# Finding the strain along [010] under uniaxial stress that gives Ca3GeS (Imma) a target volume per atom

For Ca3GeS (Imma), the strain along [010] under uniaxial stress is sought at which the volume per atom comes to 26.9 Å³ (within 0.1 Å³). Calculations with PET-OMat-S+D3(BJ) in UPET 0.3.1 were used for this. The available settings are limited to -4.5, -3, -1.5 and 0 %.

The initial run was done at -3 % and yields 27.1 Å³. The value so far is too high. Since stretching a crystal usually gives it more volume, the next run uses -4.5 %, which gives 26.9 Å³. The result is close enough to the target of 26.9 Å³, and two runs were needed in total.